This section follows a search for the biaxial strain in the (100) plane that gives Ca3ZnF8 (Cmmm) a band gap of 5.613 eV, within 0.005 eV, the band gap being calculated with PBEsol in GPAW. At our disposal are runs at the settings -3.6, -2.4, -1.2 and 0 % and at no others, and it is within this set that the answer has to be found.

A first calculation at 0 % yields 5.498 eV.

Since the first run used a boundary setting and fell short of the target, there was no choice about the direction in which to proceed. The following run, with -1.2 %, gave 5.564 eV.

Drawing a straight line through the last two points, one expects the target near -2.1 %. The run at -2.4 %, the nearest setting to this, yields 5.603 eV.

The direction was right but the step too small, so the next run is made further on, at -3.6 %, and gives 5.615 eV.

That is close enough to 5.613 eV, so no further run is needed.